To find the biaxial strain in the (10-10) plane at which MgSc4Al2Cd (R-3m) attains a volume per atom of 19.07 Å³, within 0.05 Å³, we performed a series of LDA calculations with the unnamed plane-wave code. Since runs are possible only at -3, -2, -1 and 0 %, the answer is restricted to these values.

The first calculation, at 0 %, gives 19.46 Å³. It is known that stretching a crystal usually gives it more volume. As the current result was too high, this pointed to -2 % as the next setting, and the run there gave 18.93 Å³. Because the values at -2 % and 0 % lie on either side of the target, the following run was placed at -1 %, in between, and gives 19.19 Å³. Between the neighbouring settings -2 % and -1 % the result passes the target of 19.07 Å³, yet neither setting gives a value within the tolerance, so the search concluded without a match. The nearer result belongs to -1 % (19.19 Å³), and interpolating linearly suggests the target would be met at about -1.5 %.